# Locating the share of Si replaced by Ge at which Si2Sn (Cm) reaches a target mean nearest-neighbour distance

For Si2Sn (Cm), we vary the share of Si replaced by Ge until the mean nearest-neighbour distance matches 2.482 Å within 0.003 Å. All runs use GFN1-xTB in tblite. The available settings are limited to 0, 12.5, 62.5, 75 and 100 %.

We start at 0 % and obtain 2.443 Å.

Since the first run starts from the edge of the range and gives too low a value, the search can only move one way. The run with 62.5 % follows and gives 2.482 Å.

The search therefore ends after two runs, since the result falls within the tolerance.